## Finding the biaxial strain in the (001) plane that gives PbF2 (fluorite) the volume per atom we want

For PbF2 (fluorite), we look for the biaxial strain in the (001) plane that brings the volume per atom to 18.267 Å³, within 0.050 Å³. Each run uses vdW-DF in SIESTA 5.4.2. We can only run calculations at -2.4, -1.2, 0, +1.2 and +2.4 %, so those are the settings we have to work with.

Running first at -1.2 %, we get 18.527 Å³.

Right now we are too high. Here the physics helps: stretching a crystal usually gives it more volume. That points us to -2.4 %, which gives 18.294 Å³. We are within the tolerance now, so we can stop. In total it takes two runs.